Finding the pressure that gives WSi2 (I4/mmm) a chosen density

Here the density of WSi2 (I4/mmm) should come out at 10.318 g/cm³, within 0.040 g/cm³. The unknown is the pressure. We search for it with r2SCAN runs in VASP. Bear in mind that the runs are limited to 0, 5, 10, 15 and 20 GPa.

The first run is at 0 GPa. It gives 9.892 g/cm³.

The result so far is too low. Physics gives a guide here: pressure raises the density. Following it, we choose 10 GPa and obtain 10.290 g/cm³. This meets the target of 10.318 g/cm³. We stop here.